What share of Ti replaced by Ta brings Ti2Si3Ge (C2) to the wanted lattice parameter b

Problem: find the share of Ti replaced by Ta for which the lattice parameter b of Ti2Si3Ge (C2) is 8.421 Å, within 0.008 Å. Method: calculations with PET-OMat-S, carried out in UPET. Calculations can only be carried out at the following settings: 0, 25, 50, 75 and 100 %.

We start at 100 %. The result is 8.518 Å. Next comes 50 %, which gives 8.421 Å. It is chosen because the first run, made at the extreme setting, gave a value that was too high, so only settings on the opposite side are left to try. This meets the target of 8.421 Å within the tolerance, and the search ends.